## Screening crystals of four elements by maximum zone-centre phonon frequency without LO shift

Which of 13 crystals of four elements had a maximum zone-centre phonon frequency without LO shift of 304.5 cm⁻¹, within 20.0 cm⁻¹? We calculated one candidate after another with PBE in VASP.

The table below lists the bulk modulus of each candidate from earlier calculations.

```
candidate     structure  bulk modulus (GPa)
Al3NiRhIr          P4mm              193.18
Na6IBrO2         P4/mmm               30.37
CdHg2Te2Se         P3m1               37.35
Al3Ga2Sb3As2         Cm               52.76
Mg3Zn2CdTe6        P3m1               36.59
TaSn2BiO6           R-3               73.10
Na2CaIN          P4/mmm               32.21
Al4GaSb2As3         R3m               57.67
MgZn2SeS2         I-4m2               61.36
LaGa2BiO6        P4/mmm              172.74
YSc2In2N5          C2/m              169.58
MgZn2Te2Se         P3m1               42.34
BaCaHf2O6          Pmm2              144.34
```

Among crystals of four elements, earlier results had shown that the maximum zone-centre phonon frequency without LO shift was mostly higher where the bulk modulus was higher. We used this to pick candidates.

The search began with Al4GaSb2As3, at 358.9 cm⁻¹.

To bring the value down, we picked CdHg2Te2Se, with a lower bulk modulus of 37.35 GPa, and obtained 149.4 cm⁻¹.

Following a straight line through the last two points to a bulk modulus of about 52.39 GPa, we chose Al3Ga2Sb3As2 (52.76 GPa). The result was 329.8 cm⁻¹.

The linear estimate pointed to a bulk modulus of about 50.60 GPa. Among the remaining candidates, MgZn2Te2Se was nearest with 42.34 GPa, and it gave 298.0 cm⁻¹.

This was the crystal the search had been looking for, found after four runs.